At which biaxial strain in the (0001) plane does the mean nearest-neighbour distance of W2Mo2Se3S5 (P3m1) reach 2.4618 Å, within 0.0010 Å? r2SCAN+D3(BJ) calculations in the unnamed plane-wave code answer this. Calculations are available only at 0, +1.2, +2.4 and +3.6 %.

The search begins at +2.4 % with a result of 2.4530 Å. The value so far is too low. Since stretching a crystal usually moves its atoms apart, the next run uses +3.6 %, which gives 2.4624 Å. This is within the tolerance of the target, and the search ends after two runs.